Among 11 crystals of the CsCl type, the one with a Fermi velocity of 3.897 ×10⁵ m/s is to be found, to within 0.200 ×10⁵ m/s. The candidates are calculated one at a time in GPAW with SCAN. The structures were not relaxed in these calculations. They had already been relaxed with PBE. For all candidates, the mean atomic mass is known in advance. It is given in the table below.

```
candidate	mean atomic mass (u)
FeCo	57
AlCo	43
LaHg	170
FePd	81
TiAl	37
LuAg	141
TiCo	53
LuAu	186
FeNi	57
FePt	125
NiGe	66
```

Earlier results for crystals of the CsCl type show that those with a higher mean atomic mass mostly have a higher Fermi velocity. This is used to guide the choice of the next candidate. The first candidate is FePd, for which a Fermi velocity of 3.600 ×10⁵ m/s is obtained. The result lies below the target. For this reason FePt is taken next, as its mean atomic mass is higher (125 u). A value of 3.810 ×10⁵ m/s is obtained. This crystal is therefore the one that was looked for, and the search is complete.